### Finding the strain along [100] under uniaxial stress that gives Al4Se3S3 (P2/m) a chosen minimum direct gap

The task is to find the strain along [100] under uniaxial stress at which Al4Se3S3 (P2/m) has a minimum direct gap of 0.541 eV, within 0.003 eV, using LDA in GPAW 26.7.0. All structures had first been relaxed, using PBE+D3(BJ). Calculations are available only at -1.5, -0.75, 0, +0.75 and +1.5 %.

The search starts at 0 %, which gives 0.507 eV. A second run is needed to find the direction, as the value is too low. At -1.5 % it gives 0.464 eV. A straight line through the last two runs reaches the target at about +1.19 %. The nearest available setting, +1.5 %, gives 0.548 eV. Between 0 % and +1.5 % the target must be crossed, so +0.75 % comes next. It gives 0.532 eV. The search ends without a match. Settings +0.75 % and +1.5 % are neighbours whose results enclose 0.541 eV, yet both miss the tolerance. The best available is +1.5 % (0.548 eV), and interpolating between the two gives about +1.17 %.